Matching a chosen shear modulus within a set of crystals of space group Imma that contain oxygen

We want to find, among 8 crystals of space group Imma that contain oxygen, one with a shear modulus of 98 GPa give or take 1 GPa. Each candidate is calculated in turn using the unnamed code with r2SCAN.

Here is the mean nearest-neighbour distance for each candidate, as found in earlier calculations.

```
candidate  mean nearest-neighbour distance (Å)
MgGa2O4                                 1.9074
ScZnAlO4                                1.9556
ZnAlInO4                                1.9697
GaInCdO4                                2.0550
La2ZrHfO7                               2.1603
Mg2SnO4                                 2.0189
ZnAlGaO4                                1.9323
YAlO3                                   1.9565
```

For crystals of space group Imma that contain oxygen, earlier calculations suggest that as mean nearest-neighbour distance rises, shear modulus tends to fall. The choice of the next candidate follows this trend. We start with Mg2SnO4, which gives 75 GPa. Below target. Going to a smaller mean nearest-neighbour distance, we calculate MgGa2O4 (1.9074 Å) and get 101 GPa. From the last two results, a linear estimate gives a mean nearest-neighbour distance of about 1.9203 Å. ZnAlGaO4, at 1.9323 Å, is the closest remaining candidate, and the calculation gives 98 GPa. That matches 98 GPa within the tolerance, so this crystal is the one, found after three runs.